For KIn9Co2 (P6/mmm), what pressure gives a lattice parameter a of 8.845 Å within 0.005 Å? Calculations with PBE, done in VASP, will tell us. Only a fixed set of settings is available for the runs, namely 0, 0.5, 1 and 2 GPa.

To start, we try 0 GPa, which gives 8.874 Å.

The result so far is too high. Since pressure usually shortens the lattice parameters, the next setting should lie on the side that corrects this, so we ran 0.5 GPa, which gave 8.847 Å.

That is close enough to the target of 8.845 Å, and no further runs were needed. In total the search took two runs.